At which biaxial strain in the (001) plane does the mean nearest-neighbour distance of LaB6 (Pm-3m) reach 1.835 Å, within 0.002 Å? Calculations with PET-OMat-S in UPET 0.3.1 answer this. The settings available for runs are -2.4, -1.6, -0.8 and 0 %, and no others.

We start at 0 %. The result is 1.859 Å. The current value is too high. The next setting follows from physics, because stretching a crystal usually moves its atoms apart. We choose −0.8 %. It yields 1.847 Å. The last two runs, joined by a straight line, hit the target near −1.60 %. The closest available setting is −1.6 %, which gives 1.835 Å. This is close enough to the target of 1.835 Å. The search is complete.